# Target bulk modulus of Rh (fcc): scan in pressure

This section finds the pressure giving Rh (fcc) a bulk modulus of 314.87 GPa, within 6.00 GPa, using PET-OMAD-S calculations in UPET. Calculations are available only at 0, 5, 10, 15 and 20 GPa.

The first run, at 0 GPa, gives 274.88 GPa. Result of the first run, at an extreme setting: too low. Settings on one side are therefore excluded, and 10 GPa is run next. It gives 356.64 GPa. A linear estimate based on the last two runs gives 4.9 GPa. The closest available setting is 5 GPa. It yields 311.05 GPa. This value meets the target within the tolerance, and the search is finished after three runs.

Table of runs, in the order performed:

```
pressure (GPa)  bulk modulus (GPa)
0                           274.88
10                          356.64
5                           311.05
```